Adjusting strain along [110] under uniaxial stress to bring LiZnAs (half-Heusler) to a target volume per atom

Question: at which strain along [110] under uniaxial stress does the volume per atom of LiZnAs (half-Heusler) reach 17.052 Å³, within 0.020 Å³? I answer it with PBEsol calculations in VASP 6.6.1. The settings available to me are -2, -1, 0, +1 and +2 %, and no others.

Run 1, at +2 %, gives 17.170 Å³.

Stretching a crystal usually gives it more volume. With the current value too high, that points me to +1 %, and the run there gives 17.065 Å³. That is within the tolerance, so I stop here after two runs.